## Lattice parameter a of ZnSiO3 (R-3) as a function of share of Si replaced by Sn

Calculations with rigid-ion Morse in LAMMPS are used to identify the share of Si replaced by Sn that brings the lattice parameter a of ZnSiO3 (R-3) to 4.934 Å, within 0.007 Å. Calculations can be performed only at the following settings: 0, 7.14, 12.5 and 25 %.

An initial calculation at 12.5 % yields 4.862 Å. This value is too low, and a single run does not indicate in which direction to proceed. A second run is therefore made at 7.14 %, giving 4.835 Å. A straight line through the last two runs reaches the target at about 26.8 %. The nearest available setting is 25 %, which gives 4.932 Å. The value falls within the accepted tolerance, which brings the search to an end after three runs.